The aim of this part of the work was to locate the biaxial strain in the (001) plane for which the density of ScPO4 (I4_1/amd) equals 3.756 g/cm³ within a tolerance of 0.005 g/cm³. The calculations were carried out with PBEsol in VASP. Since runs are possible only at -1, -0.5, 0, +0.5 and +1 %, the answer is restricted to these values.

We began at 0 %, where the calculation yields 3.704 g/cm³. It is known that stretching a crystal usually lowers its density. As the current result was too low, this pointed to -0.5 % as the next setting, and the run there gave 3.729 g/cm³. A straight line through the last two results reaches the target at about -1.04 %. The nearest available setting is -1 %, which gives 3.755 g/cm³. This value lies within the tolerance, so the search was complete after three runs.